A wanted minimum direct gap among sheets that contain arsenic

Question: which of 11 sheets that contain arsenic reaches a minimum direct gap of 0.84 eV, within 0.05 eV? I answer it one calculation at a time, with PBE+D3(BJ) in the unnamed code.

Known mean nearest-neighbour distances of the candidates, from earlier calculations:

| candidate | form | mean nearest-neighbour distance (Å) |
|---|---|---|
| TiAsCl | 2 layers | 2.5041 |
| AsPS3 | 4 layers | 2.1690 |
| In2Bi2As3Br3 | single layer | 2.7299 |
| GeAsSe | 2 layers | 2.4104 |
| LuTlAsCl | 2 layers | 2.8179 |
| Hg3AsSe3SI | 2 layers | 2.5247 |
| As2O3 | single layer | 1.8112 |
| As2Te3 | 3 layers | 2.7432 |
| CaAsTe3 | single layer | 2.6976 |
| SiGe5AsP5 | 2 layers | 2.3440 |
| As2Se3 | single layer | 2.5252 |

Earlier results for sheets that contain arsenic show that those with a larger mean nearest-neighbour distance mostly have a smaller minimum direct gap. I use this to choose candidates.

First candidate: In2Bi2As3Br3. Result: 0.76 eV.

Below target. The next choice is CaAsTe3, with a smaller mean nearest-neighbour distance of 2.6976 Å, giving 0.81 eV.

That matches 0.84 eV, so the search ends here.